## Searching among crystals of 5 elements for a crystal with a chosen minimum direct gap

This search looks among 13 crystals of 5 elements for a minimum direct gap of 2.88 eV within 0.10 eV. Each candidate is calculated in turn with r2SCAN in GPAW 26.7.0. Each candidate comes with a known mean atomic mass, listed here.

| candidate | structure | mean atomic mass (u) |
|---|---|---|
| Na3Ta2NbB2O12 | Amm2 | 37 |
| Mg3ZnTeSe2S | Amm2 | 57 |
| SrAgCO3F | P-6m2 | 39 |
| SrCaZrTiO6 | F-43m | 36 |
| YScAlInN4 | Cm | 41 |
| Mg3ZnSi2Ge2N8 | P1 | 28 |
| ZnAg2HgAs2S6 | P1 | 69 |
| BaAg2GeSe3S | Cm | 87 |
| CsSnIBrCl | P4/mmm | 99 |
| Tl2SnBiAsS6 | P3 | 91 |
| BaCaZrHfO6 | Pm | 54 |
| Cd2Hg2Te2SeS | Pmm2 | 124 |
| Hf4SiGeSn2O16 | P-4m2 | 55 |

Guiding the choice is a rule from earlier results for crystals of 5 elements: as mean atomic mass rises, minimum direct gap mostly falls.

Starting with Cd2Hg2Te2SeS, the calculation gives 0.19 eV.

The value lies below the target. A candidate with a lower mean atomic mass is needed. ZnAg2HgAs2S6, at 69 u, gives 1.89 eV.

Joining the last two results by a straight line gives a mean atomic mass of about 37 u. Na3Ta2NbB2O12, with 37 u, is nearest among those left and yields 2.85 eV.

Here the result is within the tolerance around the target 2.88 eV, so this is the crystal sought.